At which pressure does the volume per atom of SnAs (rock salt) reach 21.77 Å³, within 0.05 Å³? To answer this, we ran LDA calculations in ABINIT 10.8.3. We only have calculations at 0, 1, 2, 3 and 4 GPa, so those are the settings to choose from.

The search begins at 2 GPa, with a result of 22.24 Å³. The value so far is too high. Since pressure lowers the volume per atom, the next setting to try is 3 GPa, which gives 21.99 Å³. A straight line through the last two runs reaches the target at about 3.9 GPa. The nearest available setting is 4 GPa, which gives 21.75 Å³. This lands within the tolerance around the target of 21.77 Å³, so no further runs are needed.